# Finding the biaxial strain in its plane that gives ZrTiSeS3O2 (single layer) a target effective hole mass

At which biaxial strain in its plane does the effective hole mass of ZrTiSeS3O2 (single layer) come to 0.31 mₑ, within 0.01 mₑ? To answer this, PBEsol calculations are run in VASP 6.6.1 at several settings. The set of settings for which runs can be carried out is fixed to 0, +1, +2 and +4 %.

Starting at 0 %, the calculation returns 0.29 mₑ. Because the first run was made at an extreme setting and came out too low, every remaining choice lies on one side of it. The workflow therefore moves to +1 %, and this run returns 0.31 mₑ. With this result inside the tolerance, the workflow stops, having used two runs in total.